# Finding the biaxial strain in the (0001) plane that gives Zn3CdO4 (P3m1) a target mean nearest-neighbour distance

At what biaxial strain in the (0001) plane does Zn3CdO4 (P3m1) reach a mean nearest-neighbour distance of 2.022 Å, to within 0.001 Å? To find out, we run PBE calculations in VASP at several settings. Calculations are possible at -1.5, -0.75, 0, +0.75 and +1.5 %, and at no other settings.

To begin, we calculate at 0 %. The result is 2.018 Å.

Running +0.75 % next gives 2.022 Å. This setting was chosen because the value was too low and stretching a crystal usually moves its atoms apart.

This is within the tolerance of the target, so the search stops here.